Finding the pressure that gives Sb2O5 (P2_1/c) a chosen volume per atom

The goal here is to find the pressure at which Sb2O5 (P2_1/c) has a volume per atom of 11.428 Å³, within 0.040 Å³. We answer this with PBEsol, using the unnamed plane-wave code. Calculations are available at 0, 2.5, 5 and 10 GPa and at no other settings.

A first calculation at 0 GPa yields 11.548 Å³.
To correct a value that is too high, we use the fact that pressure lowers the volume per atom. This leads to 2.5 GPa, and the run gives 11.346 Å³.
The target 11.428 Å³ lies between the results for 0 GPa and 2.5 GPa, which are neighbouring settings, but neither result is within the tolerance. The closest is 2.5 GPa, with 11.346 Å³. A straight line between the two results reaches the target at about 1.5 GPa.